This section describes a search among 10 crystals of space group R-3m that contain nitrogen for a Drude plasma energy of 6.32 eV, with a tolerance of 0.20 eV. Calculations are performed with PBEsol in Quantum ESPRESSO 7.5, one candidate at a time. Values of volume per atom from earlier calculations are given for each candidate in the following table.

| candidate | volume per atom (Å³) |
|---|---|
| Mg2InN | 16.76 |
| InCd2N | 18.17 |
| InCu2N | 13.17 |
| Hf2CN | 11.83 |
| Ba2N | 33.58 |
| Ti2CN | 9.59 |
| Zn2InN | 14.67 |
| Ca2N | 23.20 |
| Zr2CN | 12.27 |
| Sr2N | 28.57 |

Earlier results for crystals of space group R-3m that contain nitrogen show that those with a larger volume per atom mostly have a lower Drude plasma energy. This is used to guide the choice of candidates. The first candidate is Zn2InN, for which a Drude plasma energy of 5.23 eV is obtained. A smaller volume per atom is sought in the next candidate because the last result lies below the target. This leads to Ti2CN, with 9.59 Å³, which gives 6.30 eV. This crystal is therefore accepted as the one looked for, and the search is concluded.